Which of 13 crystals of space group P3m1 has a maximum zone-centre phonon frequency without LO shift of 254.24 cm⁻¹, within 30.00 cm⁻¹? We calculate the maximum zone-centre phonon frequency without LO shift one candidate at a time with MACE-MPA-0+D3(BJ) in MACE.

From earlier calculations we already know the mean nearest-neighbour distance of every candidate. The table collects these values.

\begin{tabular}{lr}
\hline
candidate & mean nearest-neighbour distance (Å) \\
\hline
Si2SnCO8 & 1.541 \\
SiPbN2 & 1.891 \\
HfSiGe2O8 & 1.704 \\
Mo2TeSe3 & 2.569 \\
Zn3Cd2HgS6 & 2.409 \\
ZrPtS4 & 2.473 \\
Sn3Se4S2 & 2.659 \\
Ga3AlAs4 & 2.458 \\
GaIn3Te4 & 2.745 \\
Al4Te2SeS & 2.508 \\
Ga6SbAs5 & 2.473 \\
YGa2N3 & 2.005 \\
Hf2Se3S & 2.620 \\
\hline
\end{tabular}

Earlier results on crystals of space group P3m1 guide the search. In that group, crystals whose mean nearest-neighbour distance is larger mostly have a lower maximum zone-centre phonon frequency without LO shift. We start with Hf2Se3S, which gives 303.13 cm⁻¹. Too high, so we turn to a larger mean nearest-neighbour distance and pick Sn3Se4S2 (2.659 Å). The result is 305.01 cm⁻¹. With Sn3Se4S2, the value moves the wrong way, which shows that the mean nearest-neighbour distance is not the only factor. We keep searching. Since the value is too high, we choose GaIn3Te4, with a larger mean nearest-neighbour distance of 2.745 Å, and obtain 228.21 cm⁻¹. This meets the target 254.24 cm⁻¹, so this crystal is the one we look for. The search ends after three runs.